The target was a density of 2.25 g/cm³, within 0.20 g/cm³, and the candidates were 10 crystals that contain sodium. I calculated them one at a time with WC in SIESTA. I already had the mean atomic mass for all candidates:

```
candidate    structure  mean atomic mass (u)
K4NaCl5           R-3m                 35.66
Na2ZnS2         P2_1/c                 35.10
NaLaGe2O6        I-42m                 40.32
Ba2NaReO6        Fm-3m                 57.99
K4Na4AsPCl2         Pm                 35.43
Na2HgCl3         P-3m1                 58.82
K2Na2AsCl       Pmn2_1                 39.09
NaLuTi2O6         Amm2                 38.97
Na2O             Pn-3m                 20.66
Na3Sb         P6_3/mmc                 47.68
```

For crystals that contain sodium, a higher mean atomic mass had mostly gone with a higher density in earlier results. I chose candidates with that in mind.

I started with Na2O, which gave 1.65 g/cm³.

Since the value was too low, I went for K4Na4AsPCl2, with a higher mean atomic mass of 35.43 u. It came out at 2.05 g/cm³.

That was within the tolerance of the target, so this crystal was the one I was looking for.